We searched 11 crystals of space group C2/m for one with a maximum zone-centre phonon frequency without LO shift of 597.20 cm⁻¹ (within 20.00 cm⁻¹). Candidates were calculated one after another with SevenNet-l3i5 in SevenNet.

The bulk modulus of each candidate was already known from earlier calculations and is listed below.

| candidate | bulk modulus (GPa) |
|---|---|
| Hf2SiGeO8 | 222.4 |
| Ta2CrC3 | 290.8 |
| Hf4ZnPt | 132.5 |
| Al4GeO8 | 168.6 |
| Ti4TaAlGa4 | 116.8 |
| NbWSi2Ge2 | 181.7 |
| Sc5Al2Sb7 | 53.9 |
| ZrTi6N7 | 283.0 |
| Pb2SeS | 48.7 |
| Cs4AgF5 | 6.4 |
| Sr4NbSbO8 | 80.5 |

The choice followed earlier results for crystals of space group C2/m, in which a higher bulk modulus was mostly accompanied by a higher maximum zone-centre phonon frequency without LO shift.

A first calculation for Cs4AgF5 gave 421.00 cm⁻¹. Since the result was too low, we chose Sc5Al2Sb7, with a higher bulk modulus (53.9 GPa). Its result was 194.37 cm⁻¹. The result for Sc5Al2Sb7 moved away from the target, against the rule of thumb, so the bulk modulus was not all that counted. The search went on. Since the result was too low, we chose Hf2SiGeO8, with a higher bulk modulus (222.4 GPa). Its result was 778.48 cm⁻¹. A straight line through the last two results put the target at a bulk modulus of about 170.1 GPa. The nearest remaining candidate was Al4GeO8 (168.6 GPa), which gave 858.65 cm⁻¹. Against the rule of thumb, Al4GeO8 took the result further from the target. The bulk modulus alone did not decide it, and we continued. Since the result was too high, we chose Sr4NbSbO8, with a lower bulk modulus (80.5 GPa). Its result was 604.77 cm⁻¹. This crystal met 597.20 cm⁻¹, which ended the search after five runs.